One by one, 11 crystals of three elements are calculated with RPBE in SIESTA, with the goal of finding a mean nearest-neighbour distance of 3.216 Å within 0.040 Å. The following table gives the mean atomic mass, already available for all candidates.

```
candidate         structure  mean atomic mass (u)
MnCoO2                 R-3m                 36.47
BaAuBi             P6_3/mmc                181.09
Ti3PtSi4                 Pm                 56.38
Al2NiRu              P4/mmm                 53.43
Zr4HfN5                Immm                 61.34
HfPbO3     cubic perovskite                 86.74
MgGeN2                 P3m1                 31.24
ScAlN2               Pna2_1                 24.99
AuBS2                 I-42d                 67.97
AlIn3N4                  Cm                 53.43
La2CdSi                Amm2                104.58
```

Earlier results for crystals of three elements show that those with a higher mean atomic mass mostly have a larger mean nearest-neighbour distance. This trend guides the choice among the candidates. Starting with HfPbO3, we obtain a mean nearest-neighbour distance of 2.267 Å. As the value is too low, the next candidate should have a higher mean atomic mass. For BaAuBi, with 181.09 u, the calculation gives 3.203 Å. With 3.203 Å, BaAuBi meets the target of 3.216 Å, and the search ends after two runs.